Among 12 crystals of space group Pm we look for a crystal whose transverse speed of sound is 1.23 km/s to within 0.08 km/s. Each candidate is calculated separately with PET-OMat-S, using UPET. Values of volume per atom, known from earlier calculations, are as follows for each candidate.

```
candidate,volume per atom (Å³)
ZnAl2SnN4,12.23
Pt2Ir2Si3Ge,15.28
Ga4Sb2AsP,26.14
CoNi4Pt3Si8,13.36
Cs3K9In2As6,36.57
Ni3RuSi3Ge,12.89
Si3Sn3N8,13.58
Co4Si3Ge,12.12
NiPd3Pt2Si3,14.17
ZrPt7Si5Ge3,16.45
PdPt3Si3Ge,15.65
Li6VPO8,10.42
```

For crystals of space group Pm, earlier results suggest that a larger volume per atom usually comes with a lower transverse speed of sound, so the choice follows that trend.

We start with ZrPt7Si5Ge3, which gives 1.87 km/s. The last value is too high. Choosing a larger volume per atom leads to Ga4Sb2AsP, with a volume per atom of 26.14 Å³, which gives 2.53 km/s. The rule of thumb fails for Ga4Sb2AsP, whose result moved away from the target. The volume per atom is a guide, not a complete description, and further candidates are needed. Since the value exceeds the target, we turn to a crystal with a larger volume per atom, Cs3K9In2As6 (36.57 Å³). Its result is 1.28 km/s. The search ends here after three runs: this crystal meets the target.